### Which biaxial strain in the (0001) plane gives RuBiO3 (R3c) the wanted strain normal to the plane?

Here I looked for the biaxial strain in the (0001) plane that gives RuBiO3 (R3c) a strain normal to the plane of -1.6 %, allowing a deviation of 0.4 %. All runs used PBEsol in Quantum ESPRESSO. Since the calculations can only be done at -3, -1.5, +1.5 and +3 %, the question really comes down to which of these settings gets closest.

At +3 %, the starting point, the result is -2.9 %.

The current result is too low, and a crystal that is stretched in a plane usually gets thinner across it. Putting those two together, the next setting to try was +1.5 %. It gave -1.5 %. This result is within the tolerance, which ends the search.